### Looking through crystals of space group Pmn2_1 for a suitable minimum direct gap

The task is to find which of 8 crystals of space group Pmn2_1 comes to a minimum direct gap of 0.9 eV, allowing 0.1 eV. The candidates are calculated with rVV10 in the unnamed plane-wave code, one at a time. For each candidate, the volume per atom has been calculated before, and the values are given in the table below.

```
candidate  volume per atom (Å³)
SnO                        19.7
GeSnO2                     18.7
Ge2BrN                     20.2
WMoO6                      12.9
GeSnTe2                    32.0
Sn2SeS                     27.5
AuHO2                      11.9
Ge2SeS                     23.6
```

Earlier results for crystals of space group Pmn2_1 show that those with a larger volume per atom mostly have a lower value of the minimum direct gap. This was used to guide the choice of candidates.

The first candidate is SnO, and its minimum direct gap comes out as 2.1 eV. The value is too high. The next choice is therefore GeSnTe2, which has a larger volume per atom of 32.0 Å³, and its result is 0.4 eV. A linear estimate points to a volume per atom of about 28.4 Å³. Among the remaining crystals, Sn2SeS is closest (27.5 Å³). For it, 1.0 eV is found. Since this lies within the tolerance, this crystal is the one being searched for.